The substitution energy across point defects in crystals that contain aluminium and the search for a match

Among 9 point defects in crystals that contain aluminium, we look for one with a substitution energy of 5.14 eV, within 0.20 eV, calculating the substitution energy with PBE in VASP for one candidate at a time. We start from the change in volume per atom values of the candidates, which earlier calculations have already provided.

\begin{tabular}{lrrr}
\hline
candidate & crystal structure & defect & change in volume (\%) \\
\hline
AlBN2 & R3m & Si-doped, cell of 32 atoms & 5.81 \\
Al7As4P3 & C2 & Ge-doped, cell of 28 atoms & 0.74 \\
Al2GaInN4 & I-4 & Ge-doped, cell of 32 atoms & 1.42 \\
Al3GaAs3P & R3m & Zn-doped, cell of 32 atoms & -0.13 \\
NbAl3Pt2 & Pmc2\_1 & Ga-doped, cell of 24 atoms & 0.28 \\
AlGaInP3 & P3m1 & Ge-doped, cell of 24 atoms & -1.23 \\
AlB4Sb5 & R3m & P-doped, cell of 30 atoms & -3.12 \\
ScAlCl6 & R-3 & Hg-doped, cell of 32 atoms & 3.23 \\
Al2AsP & P-4m2 & Ga-doped, cell of 32 atoms & 0.04 \\
\hline
\end{tabular}

Earlier results for point defects in crystals that contain aluminium show that those with a larger change in volume per atom mostly have a higher substitution energy, and we use this to guide the choice among them. The first candidate is Zn-doped Al3GaAs3P, with a substitution energy of 0.91 eV. To bring the result up, we pick a crystal with a larger change in volume per atom, namely Si-doped AlBN2 (5.81 %), and obtain 5.60 eV. This is too high, so we turn to a crystal with a smaller change in volume per atom: Hg-doped ScAlCl6, whose change in volume per atom is 3.23 %. It gives 5.06 eV. This is close enough to 5.14 eV to satisfy the tolerance, and we take this crystal as the result.